**The shear modulus of crystals of space group Pmm2: a targeted screening**

The shear modulus of 12 crystals of space group Pmm2 is to be calculated with MACE-MPA-0 in MACE, one candidate at a time, until one meets 87.3 GPa within 3.0 GPa.

The candidates and their volumes per atom, known from earlier calculations, are listed below.

```
candidate    volume per atom (Å³)
MgZn2HgSe4                   26.2
Fe2Ni6Pd3Pt                  12.8
Ni3Au3Sn2                    16.4
ZrCu6W                       13.6
CoNi2Cu                      11.2
Mn2Ni6Pd3Pt                  13.0
Co6NiPd                      11.5
Cd4Te2SeS                    32.2
Fe3Co2Ni7                    11.2
Ga6Bi5Sb                     32.1
ZrTiPb2O6                    14.7
Zr3Hf4Sn                     22.6
```

Since earlier results for crystals of space group Pmm2 show a larger volume per atom mostly accompanying a lower shear modulus, the search among them relied on this tendency. For the first candidate, Cd4Te2SeS, the calculation gives 13.4 GPa. With the result too low, the search moves to ZrCu6W, whose volume per atom of 13.6 Å³ is smaller, and obtains 46.1 GPa. To raise the result, we choose a crystal with a smaller volume per atom, Fe3Co2Ni7 at 11.2 Å³, which gives 96.8 GPa. From the last two results, a linear estimate suggests a volume per atom of about 11.6 Å³. Among the remaining crystals, Co6NiPd (11.5 Å³) lies nearest and gives 87.3 GPa. Its value matches the target of 87.3 GPa within the tolerance, so this crystal is the one the search was looking for.